Finding the strain along [001] under uniaxial stress that gives Be4CdTe5 (I-4m2) the wanted volume per atom

This part concerns Be4CdTe5 (I-4m2). Using PET-OMat-S calculations in UPET, I search for the strain along [001] under uniaxial stress at which its volume per atom is 25.261 Å³, give or take 0.010 Å³. I can only run calculations at the following settings: -1.6, -0.8, 0, +0.8 and +1.6 %.

My first calculation was at 0 %. The result is 25.119 Å³. The value so far was too low. Since stretching a crystal usually gives it more volume, I moved to +1.6 %, on the side this points to, and obtained 25.258 Å³. This meets the target within the tolerance, so I concluded the search after two runs.